# Which of the crystals of three elements has the wanted longitudinal speed of sound

Calculations in UPET with PET-OMAD-S give the longitudinal speed of sound of one candidate at a time. The search covers 11 crystals of three elements. The target is 5.0 km/s, within 0.1 km/s. Known beforehand is the mean atomic mass of each candidate:

<table>
<tr><th>candidate</th><th>structure</th><th>mean atomic mass (u)</th></tr>
<tr><td>Ti3Ru2Os</td><td>P-3m1</td><td>89.33</td></tr>
<tr><td>BaClF</td><td>P4/nmm</td><td>63.93</td></tr>
<tr><td>Al4RuMo</td><td>Cmmm</td><td>50.82</td></tr>
<tr><td>HfMo2Si6</td><td>C222</td><td>59.88</td></tr>
<tr><td>LiOsO3</td><td>R3c</td><td>49.03</td></tr>
<tr><td>Cd3SnS4</td><td>P4/mmm</td><td>73.02</td></tr>
<tr><td>GeSn2Se4</td><td>C2/m</td><td>89.42</td></tr>
<tr><td>Al4AsP3</td><td>Amm2</td><td>34.47</td></tr>
<tr><td>ZrNbW</td><td>Imma</td><td>122.66</td></tr>
<tr><td>ZrMoSi</td><td>Pnma</td><td>71.75</td></tr>
<tr><td>GeSn4C3</td><td>P-4m2</td><td>72.94</td></tr>
</table>

For crystals of three elements, earlier results help. When the mean atomic mass is higher, the longitudinal speed of sound is mostly lower. The choice follows this trend. The search begins with ZrMoSi. It gives 6.6 km/s. Above target, so the search turns to a higher mean atomic mass. GeSn2Se4 has 89.42 u and gives 3.5 km/s. Linear estimate: mean atomic mass near 80.87 u. Of the remaining crystals, Cd3SnS4 is closest (73.02 u). The calculation gives 4.4 km/s. Below target, so the search turns to a lower mean atomic mass. GeSn4C3 has 72.94 u and gives 5.0 km/s. It meets the tolerance. This crystal is the answer, found after four runs.